Using MS-B86bl in VASP, the formation energy is calculated for candidates from 12 crystals that contain titanium in turn until one lies within 0.100 eV/atom of -2.624 eV/atom. Each candidate's mean atomic mass is known beforehand and is given in the table below.

| candidate | structure | mean atomic mass (u) |
|---|---|---|
| TiSi | Pnma | 37.98 |
| Ti2PtSi2 | P4/mbm | 69.40 |
| Ti2PdSi2 | P4/mbm | 51.66 |
| TiGe | Cmcm | 60.25 |
| Ti2TaMo3 | P4/mmm | 94.09 |
| HfTiAl4 | F-43m | 55.71 |
| TiIr7 | Fm-3m | 174.18 |
| TiCu7 | Fm-3m | 61.59 |
| TiRh7 | Fm-3m | 96.03 |
| BaTiO3 | R3m | 46.64 |
| Ba2ZrTiO6 | Fm-3m | 50.97 |
| TiSi3O8 | Pmmm | 21.68 |

The choice is guided by earlier results for crystals that contain titanium: a higher formation energy is mostly found where the mean atomic mass is higher. The first calculation, for Ti2PdSi2, yields a formation energy of -0.804 eV/atom. Since the value is above the target, a crystal with a lower mean atomic mass is chosen next. This is TiSi3O8 (21.68 u), which gives -2.564 eV/atom. This crystal meets the target, which ends the search.